## A search over films that contain vanadium for a given density of states near the Fermi level

The question here is which of 9 films that contain vanadium has a density of states near the Fermi level of 0.55 states/eV per atom, within 0.02 states/eV per atom. The density of states near the Fermi level is calculated with PBE in GPAW, one candidate at a time.

Earlier calculations give the mean nearest-neighbour distance for every candidate, as follows:

```
candidate,crystal structure,film,mean nearest-neighbour distance (Å)
TaVN(100),P4/nmm,4.6 Å,2.0265
V2WGe6(001),C222,13.3 Å,2.5437
TaVO4(010),Cmmm,13.5 Å,1.9727
V2Ga5(100),P4/mbm,4.5 Å,2.5602
VAs(001),Pnma,9.4 Å,2.4527
TiVO4(100),I-4m2,3.8 Å,1.8203
VAl(110),P4/mmm,3.8 Å,2.5977
VO2(001),rutile,7.1 Å,1.8398
VCo2NiSi2(100),Pmn2_1,5.4 Å,2.2843
```

What helps here is that, for films that contain vanadium, earlier results show a larger mean nearest-neighbour distance mostly going with a higher density of states near the Fermi level. I picked candidates on that basis. First came VO2(001). Its density of states near the Fermi level came out at 0.45 states/eV per atom. Since the result is below the target, I moved to a larger mean nearest-neighbour distance and took TaVO4(010) (1.9727 Å), which gave 0.54 states/eV per atom. That matches the target of 0.55 states/eV per atom within the tolerance, so this is the crystal I was looking for. It took two runs to find it.